The aim is to find, among 17 crystals that contain germanium, a crystal with a volume per atom of 10.742 Å³, allowing 0.600 Å³. Calculations with LDA in VASP are done for one candidate after another.

The following table gives the mean atomic mass, already available for all candidates.

```
candidate	structure	mean atomic mass (u)
SiGeN2O	Cc	28.9
GeTe	wurtzite	100.1
GeO2	P4_12_12	34.9
Si3GeO8	P2/m	23.7
Mo6SiGe	Pm-3	84.6
CoRuSiGe	Pmn2_1	65.2
Ge2Sb2SeS4	Cm	66.2
Ge2SnO6	C222	40.0
Hg2GeSe4	Ama2	112.8
ZnGe2SnO7	C2	40.1
AlAgGe	half-Heusler	69.2
Al2Ge2Te5	P-3m1	93.0
SiGe	Ama2	50.4
Si2GeN4	I-42d	26.4
Hf5GeN8	I-4	76.9
Si3GeC4	Pmm2	25.6
TiNiGe	Pnma	59.7
```

Within crystals that contain germanium, earlier results link a higher mean atomic mass to a larger volume per atom in most cases, which offers a guide for the search.

1. The first candidate is CoRuSiGe, and its volume per atom comes out as 12.831 Å³.
2. As the value is too high, the next candidate should have a lower mean atomic mass. For TiNiGe, with 59.7 u, the calculation gives 13.147 Å³.
3. The result for TiNiGe moved away from the target, against the rule of thumb, so the mean atomic mass is evidently not all that matters. The search continues. Since the value is too high, we move to a crystal with a lower mean atomic mass, namely SiGe at 50.4 u. Its result is 21.106 Å³.
4. For SiGe, the value moved the wrong way despite its mean atomic mass, which shows that other factors play a part. The search goes on. As the value is too high, the next candidate should have a lower mean atomic mass. For Si3GeO8, with 23.7 u, the calculation gives 8.125 Å³.
5. From a linear estimate based on the last two results, the target should lie at a mean atomic mass near 29.1 u. The nearest remaining candidate, SiGeN2O at 28.9 u, gives 12.665 Å³.
6. Being above the target, this result leads us to Si3GeC4, which has a lower mean atomic mass of 25.6 u. The calculation returns 10.921 Å³.

Since this result falls within the tolerance, this is the crystal that was sought, found after six runs.